For LaAgSeO (I4_1md), the pressure is sought at which the lattice parameter a equals 4.6072 Å within a tolerance of 0.0090 Å. The calculations are done with PBEsol in Quantum ESPRESSO 7.5. Calculations can be carried out only at the following settings: 0, 2, 4 and 6 GPa.

A first run is made at 0 GPa. It gives 4.7331 Å.

With the value too high, the choice of the next setting follows from physics: pressure usually shortens the lattice parameters. The run at 2 GPa gives 4.6745 Å.

Taking the last two runs and assuming a straight line, the target is expected near 4.3 GPa. The nearest possible setting is 4 GPa, and it gives 4.6248 Å.

The last step was in the right direction but not large enough, and the next run, at 6 GPa, gives 4.5813 Å.

No available setting meets the target of 4.6072 Å. The neighbouring settings 4 GPa and 6 GPa bracket it, yet both results fall outside the tolerance. The nearest is 4 GPa, at 4.6248 Å, and linear interpolation between the two places the target at about 4.8 GPa.